## Locating a crystal with a given transverse speed of sound among crystals that contain scandium

Among 11 crystals that contain scandium, which one has a transverse speed of sound of 2.665 km/s, to within 0.100 km/s? Each candidate is calculated in turn with PET-MAD-S 1.6, using UPET.

The table below lists the mean nearest-neighbour distance of every candidate, taken from earlier calculations.

| candidate | structure | mean nearest-neighbour distance (Å) |
|---|---|---|
| Sc8Te3Se5 | Imm2 | 2.752 |
| Sc3GaIn2N6 | P2/m | 2.231 |
| LaSc2S4Cl | P4/mmm | 2.558 |
| ScInN2 | Pna2_1 | 2.119 |
| Sc2InN3 | P4/mmm | 2.245 |
| Lu2ScCd9 | P-3m1 | 3.128 |
| YSc2N3 | Immm | 2.262 |
| ScAl2GaN4 | R-3m | 2.076 |
| Sc2In2P3F3 | C2 | 2.268 |
| ScAlP2 | P3m1 | 2.422 |
| Cs2ScAgCl6 | P4/mmm | 2.719 |

To guide the choice, we rely on earlier results for crystals that contain scandium: where the mean nearest-neighbour distance is larger, the transverse speed of sound is mostly lower.

First, Cs2ScAgCl6 is calculated, giving a transverse speed of sound of 1.889 km/s.

Too low. A smaller mean nearest-neighbour distance should help, so LaSc2S4Cl is next, with a mean nearest-neighbour distance of 2.558 Å. It gives 2.415 km/s.

From a straight line through the two most recent results, we need a mean nearest-neighbour distance of about 2.481 Å. ScAlP2, with 2.422 Å, is the closest of the remaining candidates and gives 2.679 km/s.

As this falls within the tolerance, the search ends with this crystal, after three runs in total.